**Looking through crystals of four elements for a set value of bulk modulus**

Which of these 11 crystals of four elements comes to a bulk modulus of 68 GPa within 7 GPa? Candidates are taken one at a time, with r2SCAN calculations in VASP 6.6.1.

For each candidate, the formation energy from previous calculations is listed below.

| candidate | formation energy (eV/atom) |
|---|---|
| Al3BiSbAs (P3m1) | -0.242 |
| BeCdGe2As4 (I-4) | -0.163 |
| MgCdHgSe3 (P3m1) | -0.812 |
| AlHgSbSe (R3m) | -0.346 |
| Sn3TeSeS (P3m1) | -0.346 |
| Sc4AlInN6 (C2/m) | -1.634 |
| Ba2HfTiO6 (Fm-3m) | -3.601 |
| Al3CuAs2S2 (P-4m2) | -0.771 |
| Hf2SiSnO8 (Pmmm) | -2.975 |
| Ga2TeSeS (Cc) | -0.660 |
| Al2GaIn3Sb6 (P31m) | -0.216 |

As a guide: in earlier results for crystals of four elements, a higher formation energy usually came with a lower bulk modulus. Starting with Sc4AlInN6: 219 GPa. Since that is too high, BeCdGe2As4 is run next for its higher formation energy (-0.163 eV/atom). It gives 69 GPa. This is within tolerance, so the answer is BeCdGe2As4, with 69 GPa against a target of 68 GPa. In all, two runs were needed.